This section determines the biaxial strain in the (0001) plane required for Zn2SeS (P3m1) to reach a maximum zone-centre phonon frequency without LO shift of 319.06 cm⁻¹ within 0.60 cm⁻¹. All runs were performed in VASP at the PBEsol level. Only the settings 0, +1.5, +3 and +4.5 % can be used for the runs.

At +3 %, the first calculation yielded 322.48 cm⁻¹. As the result lies above the target and the trend is not yet known, a second point was calculated at +4.5 %, with the result 319.22 cm⁻¹. The required value of 319.06 cm⁻¹ is reproduced within the tolerance. No further settings were tried.